Screening crystals that contain copper for a target density

The question addressed here is which of 9 crystals that contain copper has a density of 8.884 g/cm³, within 0.100 g/cm³. The density is calculated with MACE-MPA-0 in MACE 0.3.16, one candidate at a time. The mean atomic mass of each candidate is already known and is listed below.

```json
[
  {"candidate": "Zn6Cu2CO (P4/mmm)", "mean atomic mass (u)": 55},
  {"candidate": "Mn3Cu3Sn2 (P-6m2)", "mean atomic mass (u)": 74},
  {"candidate": "CuS (R3m)", "mean atomic mass (u)": 48},
  {"candidate": "ZnCuTeS (R3m)", "mean atomic mass (u)": 72},
  {"candidate": "CuAu3 (Cmmm)", "mean atomic mass (u)": 164},
  {"candidate": "Al2NiCuRu (I4mm)", "mean atomic mass (u)": 55},
  {"candidate": "LiYCu4 (F-43m)", "mean atomic mass (u)": 58},
  {"candidate": "Al4CuAu (Cccm)", "mean atomic mass (u)": 61},
  {"candidate": "MgCu3O4 (Pm-3m)", "mean atomic mass (u)": 35}
]
```

Among crystals that contain copper, a higher mean atomic mass has mostly gone with a higher density in earlier results, and the search makes use of this. Starting with Zn6Cu2CO, the calculation gives a density of 6.536 g/cm³. As the value falls short of the target, the next candidate is chosen with a higher mean atomic mass. This is Mn3Cu3Sn2 (74 u), which yields 8.185 g/cm³. This is too low, so a crystal with a higher mean atomic mass is taken next: CuAu3, whose mean atomic mass is 164 u. It gives 16.159 g/cm³. After three runs, no crystal satisfying the criterion has been found. The results obtained and the rule that directed the search indicate a mean atomic mass in the range from 74 u to 164 u for the wanted crystal. No candidate that has not yet been tried lies in this range. The nearest value recorded is 8.185 g/cm³, for Mn3Cu3Sn2.